## The volume per atom of NbW2MoSe8 (Imm2) as a function of pressure

This section determines the pressure at which the volume per atom of NbW2MoSe8 (Imm2) reaches 18.93 Å³, within 0.06 Å³. The answer is obtained from LDA calculations in SIESTA 5.4.2. The available runs are restricted to the settings 0, 1.5, 3 and 4.5 GPa.

The first run, at 0 GPa, gives 19.76 Å³. It is known that pressure lowers the volume per atom. With the present value too high, the appropriate next setting is 1.5 GPa, and it gives 19.28 Å³. A straight line through the last two runs reaches the target at about 2.6 GPa. The nearest available setting is 3 GPa, which gives 18.91 Å³. This meets the target within the tolerance, and the search is concluded.